Which of 12 crystals that contain yttrium has a volume per atom of 25.86 Å³, within 0.50 Å³? The volume per atom is calculated for one candidate at a time with PET-OMAD-S in UPET.

The following table gives the mean atomic mass, which is known for all candidates.

```
candidate          mean atomic mass (u)
LaY3N4 (Cmmm)                        58
Y3ScSb4 (Pm-3m)                     100
YSc2 (R-3m)                          60
YScIn2N4 (R-3m)                      52
Y5Sb3 (P6_3/mcm)                    101
Y3Al2BN6 (P3m1)                      35
Y3InN4 (Pmmm)                        55
Y2SiGeO7 (C2/m)                      36
Y2Al2SiGe (Amm2)                     55
Y3Ge6N11 (P4bm)                      43
YScPt2Sb2 (P-4m2)                   128
YCd (CsCl type)                     101
```

Among crystals that contain yttrium, a higher mean atomic mass has mostly gone together with a larger volume per atom in earlier results, and the choice of candidates is guided by this. The search begins with Y3Ge6N11. Its volume per atom is 13.26 Å³. The value falls short of the target, so we turn to a higher mean atomic mass and calculate Y5Sb3 (101 u), which yields 26.54 Å³. The last two results define a straight line that reaches the target at a mean atomic mass of about 98 u. The nearest candidate still available is Y3ScSb4, with 100 u, and its result is 27.70 Å³. Contrary to the rule of thumb, Y3ScSb4 takes the result further from the target. The mean atomic mass evidently does not decide alone, and we continue. With the result above the target, we continue with YSc2, whose mean atomic mass is lower at 60 u. It gives 25.91 Å³. This crystal matches the target of 25.86 Å³ within the tolerance and is the one that was looked for.